This search covers 13 films with (010) faces that contain platinum. The goal is a density of states near the Fermi level of 1.195 states/eV per atom, within 0.020 states/eV per atom. Each candidate is calculated in turn with PBE in VASP.

The following values of the mean nearest-neighbour distance were calculated earlier. There is one per candidate.

```
candidate        crystal structure                     film  mean nearest-neighbour distance (Å)
Pt2SiGe(010)                Pmn2_1                   11.6 Å                                 2.47
Pt3Te2Se4(010)                C2/m                    3.9 Å                                 2.48
PtIrSi2(010)                P2_1/m                    5.4 Å                                 2.37
Ni2PdPtSi4(010)                  –  12 Å, Pd at the surface                                 2.34
TiPtGe2(010)                Pmc2_1                   19.4 Å                                 2.56
Sc2Pt3Si2(010)                Pbam                   13.1 Å                                 2.55
Pt2Ge3Pb(010)                    –  12 Å, Pb at the surface                                 2.56
PtW2Si2Ge(010)                   –   8 Å, Pt at the surface                                 2.63
NiPtSiGe(010)               P2_1/m                    7.2 Å                                 2.33
TiPtSi2(010)                Pmc2_1                   14.0 Å                                 2.42
NiPtSn2(010)                  Pnnm                    3.5 Å                                 2.60
PdPtSi2(010)                P2_1/m                    7.2 Å                                 2.40
NbPt2(010)                    Immm                    6.0 Å                                 2.77
```

Among films with (010) faces that contain platinum, a larger mean nearest-neighbour distance usually goes with a higher density of states near the Fermi level. The search uses this to pick the next candidate.

The search starts with NiPtSn2(010). The result is 0.748 states/eV per atom. This lies below the target. Next is NbPt2(010), whose mean nearest-neighbour distance is larger, at 2.77 Å. Its result is 1.196 states/eV per atom. This crystal meets the target. No further candidates were checked.